**Pressure required for a specified mean nearest-neighbour distance in TaVS5 (I4mm)**

For TaVS5 (I4mm), the pressure is varied until the mean nearest-neighbour distance equals 2.190 Å within 0.002 Å. Each run is a PBEsol calculation in GPAW 26.7.0. The accessible settings are limited to 0, 1, 2, 3 and 4 GPa.

The first run, at 0 GPa, gives 2.215 Å. Value so far: too high. Known behaviour: pressure usually brings the atoms closer together. Next setting: 2 GPa, result 2.190 Å. This is within tolerance of the target, and the search ends.